**Finding the number of layers that gives InS (P6_3/mmc) the wanted ionisation energy**

We want to find the number of layers at which InS (P6_3/mmc) has an ionisation energy of 6.119 eV, within 0.030 eV. The runs are done with PBE+D3(BJ) in Quantum ESPRESSO 7.5. Keep in mind that calculations are available only at 1, 2, 3 and 4 layers, so the answer has to be one of these settings.

The calculation at 4 layers comes out at 5.912 eV.

A value that is too low at an extreme setting leaves only one direction open. Accordingly, 2 layers was examined next, and it gave 6.127 eV.

This meets the target of 6.119 eV within the tolerance, so no further runs are needed.